For ScTaMo2 (P2/m), the biaxial strain in the (001) plane is to be found at which the density equals 9.82 g/cm³ within 0.02 g/cm³. To this end, a series of calculations is performed in CP2K with PBE. Runs were possible at -2, -1, 0, +1 and +2 % only, and the discussion below is confined to these settings.

The search begins at 0 %, where the result is 9.91 g/cm³.

At +2 %, the calculation gives 9.73 g/cm³. This setting was selected because the preceding value was too high and because stretching a crystal usually lowers its density.

The straight line defined by the last two results crosses the target at roughly +1.0 %. The run at +1 %, the nearest setting, gives 9.82 g/cm³.

With this result, the target of 9.82 g/cm³ is met within the tolerance, and the search concludes after three runs.